This section follows a search for the strain along [11-20] under uniaxial stress at which the static permittivity of LaH2F (P6/mmm) equals 14.19 within 0.04, using PBEsol in the unnamed code. The calculations can only be run at the following settings: -3, -2, -1 and 0 %.

We start at 0 % and obtain 14.05.

Since the first run, made at the end of the range, gave a value that was too low, every setting that could raise it lies on the same side. We take −1 % next and find 14.26. At this point the target of 14.19 is bracketed by the neighbouring settings −1 % and 0 %, yet both results still miss the tolerance. The closest result belongs to −1 %, namely 14.26. If we join the two results by a straight line, it crosses the target at about −0.7 %.